The task is to locate the strain along [0001] under uniaxial stress at which YAl3O6 (R3) reaches a minimum direct gap of 5.252 eV, with a tolerance of 0.007 eV. Calculations were done with PBE in CP2K. Relaxation of the crystal structures had been carried out with r2SCAN beforehand. Only the following settings can be checked: 0, +0.8, +1.6 and +2.4 %.

Run 1 was made at 0 % and gave 5.144 eV.

The first run used the setting at one end of the range, and its value came out too low. Only settings on one side remain, so +1.6 % is next. It gives 5.248 eV.

That is within tolerance of the target, so the search stops here.